# Finding the pressure that gives Li2Se (antifluorite) the wanted mean nearest-neighbour distance

For Li2Se (antifluorite), we search for the pressure that gives a mean nearest-neighbour distance of 2.519 Å, within 0.006 Å. Each run uses r2SCAN+D4 in VASP. We pick the answer from 0, 1.5, 3 and 6 GPa, because those are the only settings we can run.

The first run, at 1.5 GPa, gives 2.548 Å. The current value is too high. Physics tells us that pressure usually brings the atoms closer together. On that basis we pick 6 GPa next and get 2.467 Å. The linear estimate from the last two runs points to about 3.1 GPa, so we run the nearest setting, 3 GPa, and get 2.519 Å. This meets the target of 2.519 Å within the tolerance, which ends the search after three runs.